Sought among 14 crystals of two elements: an effective electron mass of 0.592 mₑ, within 0.010 mₑ. Candidates are calculated one at a time with WC in ABINIT 10.8.3. Earlier calculations give the band gap of each candidate:

| candidate | band gap (eV) |
|---|---|
| InCl (rock salt) | 1.0 |
| CsAu (CsCl type) | 0.8 |
| BeSe (zinc blende) | 2.5 |
| LiCl (rock salt) | 6.3 |
| NaCl (rock salt) | 5.0 |
| SiO2 (Fd-3m) | 5.6 |
| ZnS (zinc blende) | 2.0 |
| Rb2Se (antifluorite) | 1.9 |
| CdF2 (fluorite) | 2.9 |
| TlCl (rock salt) | 2.1 |
| NaBr (rock salt) | 4.0 |
| RbBr (rock salt) | 4.3 |
| SnO2 (P3_121) | 1.8 |
| SnO2 (Fd-3m) | 1.5 |

The search is guided by earlier results for crystals of two elements: where the band gap is larger, the effective electron mass is mostly larger as well.

The first candidate, ZnS, gives 0.166 mₑ.

Since the target is undershot, the next candidate is SiO2, whose band gap is larger at 5.6 eV, and it returns 0.597 mₑ.

Match found after two runs: this crystal meets 0.592 mₑ within tolerance.